The target is a volume per atom of 11.704 Å³, with a tolerance of 0.400 Å³. We compute candidates from 11 crystals that contain boron one after the other, using revPBE in GPAW 26.7.0. The candidates and their known mean atomic mass are:

```
candidate           mean atomic mass (u)
AlGa2B3P3N3 (P31m)                  27.8
GaBP2 (P3m1)                        35.6
GaBAs2 (R3m)                        57.6
B2PN (P3m1)                         16.7
B2SbAs (P3m1)                       54.6
MgNi3B (Pm-3m)                      42.2
InBAsP (R3m)                        57.9
Al2GaB3P3N3 (P31m)                  24.3
VB2 (P6/mmm)                        24.2
InBN2 (P3m1)                        38.4
W2SiB (P-6m2)                      101.6
```

The choice follows a trend seen in earlier results for crystals that contain boron. Those with a higher mean atomic mass mostly also have a larger volume per atom. We begin with VB2 and find 7.993 Å³. Since the result is too low, we go to a higher mean atomic mass: MgNi3B, at 42.2 u, gives 11.782 Å³. The result lies within the tolerance. We take this crystal as the answer and end the search.